We seek the share of Co replaced by Pd at which TaCo2Mo (Cmmm) has a lattice parameter a of 5.354 Å, to within 0.001 Å, and determine it with PET-OMAD-S calculations in UPET. Calculations are available only at the following settings: 0, 6.25, 12.5 and 25 %.

The search starts at 6.25 %, where the calculation gives 5.343 Å. Since the value is too low and a single run gives no direction, a further run follows at 0 %. It gives 5.337 Å. The last two runs, joined by a straight line, point to roughly 17.7 %. At 12.5 %, the nearest available setting, the result is 5.348 Å. A straight line through the last two points meets the target at about 19.3 %. The nearest available setting, 25 %, yields 5.354 Å. With this result inside the tolerance, the search is complete. It took four runs.